In this section I look among 9 crystals that contain arsenic for one whose minimum direct gap is 1.16 eV, to within 0.09 eV. Each candidate was calculated in turn with RPBE, using Quantum ESPRESSO. The geometries come from an earlier relaxation with PBE. The table below gives the mean atomic mass of every candidate, which was known before the search began.

```
candidate   structure  mean atomic mass (u)
Al5As3P2          R3m                    42
BaCaLuAsO6      F-43m                    52
TaAsO4           Cmmm                    53
AlGaSbAs         P3m1                    73
BaLa3As3S       P-6m2                   101
Tl6SbAsO6          Cm                   108
LaAsO4         Cmc2_1                    46
BaCd2As2        P-3m1                   102
Al3InAs4        P-43m                    62
```

Among crystals that contain arsenic, a higher mean atomic mass has mostly gone together with a smaller minimum direct gap in earlier results, and I let this guide my choice.

The search starts with Al5As3P2. Its minimum direct gap is 2.09 eV. As the value is too high, I went on to Al3InAs4, whose mean atomic mass of 62 u is higher. The calculation gives 1.21 eV. This crystal is the one sought, and two runs were enough to find it.